Which of 9 crystals of two elements has a longitudinal speed of sound of 3.624 km/s, within 0.200 km/s? We calculate the longitudinal speed of sound with r2SCAN in GPAW, one candidate at a time.

For each candidate, the mean nearest-neighbour distance is already known from earlier calculations. The values are collected in the following table.

```
candidate   structure  mean nearest-neighbour distance (Å)
SiGe             P3m1                                 2.39
SnTe        CsCl type                                 3.36
NiSi2        fluorite                                 2.34
HgTe         wurtzite                                 2.85
WSi2           I4/mmm                                 2.59
CoSi            P2_13                                 2.30
LiGa3      Cu3Au type                                 2.84
HgTe           P3_121                                 2.72
PtAs2            Pa-3                                 2.45
```

We can use what earlier results tell us about crystals of two elements. In these, the ones with a larger mean nearest-neighbour distance mostly have a lower longitudinal speed of sound, and this steers the search. We begin with SiGe, which gives 6.565 km/s. That is too high, so next we take a crystal with a larger mean nearest-neighbour distance: LiGa3, whose mean nearest-neighbour distance is 2.84 Å. It gives 4.047 km/s. A straight line through the last two results puts the target at a mean nearest-neighbour distance of about 2.92 Å. Of the candidates left, HgTe (wurtzite) comes nearest (2.85 Å), and it gives 2.734 km/s. Here the search stops. If we follow the rule that guided it and take the results so far into account, the wanted crystal should have a mean nearest-neighbour distance no lower than 2.84 Å and no higher than 2.85 Å. No untried candidate lies in that interval. Our closest result was for LiGa3, which gave 4.047 km/s.